We searched for the pressure that brought the change in volume per atom of HgTe (zinc blende) to -5.721 %, within 0.700 %, using r2SCAN calculations performed with GPAW 26.7.0. The grid of settings comprised 2, 4, 6 and 8 GPa only.

At 6 GPa, the initial calculation yielded -10.644 %. The result fell short of the target. With only one point available, the direction of change was unknown, and a further run at 4 GPa gave -7.793 %.

According to a linear estimate based on the last two runs, the target lay at about 2.5 GPa. The next run was therefore made at 2 GPa, giving -4.351 %. The settings 2 GPa and 4 GPa are neighbours, and the target of -5.721 % lay between their results. Neither result fell within the tolerance, so the search ended without a match. The closest was 2 GPa at -4.351 %. A linear estimate between the two put the target near 2.8 GPa.